We calculate the mean nearest-neighbour distance of W3Mo5 (Cmm2) with PBEsol in Quantum ESPRESSO at several values of the strain along [100] under uniaxial stress until it equals 2.7240 Å within 0.0010 Å. The search is restricted to the settings 0, +1.2, +2.4 and +3.6 %.

The first run, at 0 %, gives 2.7150 Å. The current value is too low. As stretching a crystal usually moves its atoms apart, +2.4 % is the setting to try next. It gives 2.7261 Å.

Bracketed by 0 % and +2.4 %, the target is sought at +1.2 %, which gives 2.7203 Å. The search ends without a match. The results for +1.2 % and +2.4 % enclose 2.7240 Å, yet both miss the tolerance, +2.4 % being closer with 2.7261 Å. A straight line gives about +2.0 %.